This search looks for the pressure that brings the minimum direct gap of BAs (zinc blende) to 3.30 eV, to within 0.01 eV, using PBEsol calculations in the unnamed code. Calculations can be performed at -2, -1, 0, 0.9, 2.1, 4.5, 9, 15, 22.5 and 30 GPa only.

At 0 GPa, the first run yields 3.25 eV.
This is too low, and one run does not show which way to go. A second run at −2 GPa gives 3.23 eV.
A straight line through the last two runs reaches the target at about 5.00 GPa. The nearest available setting is 4.5 GPa, which gives 3.29 eV.
That lies within the tolerance, which ends the search.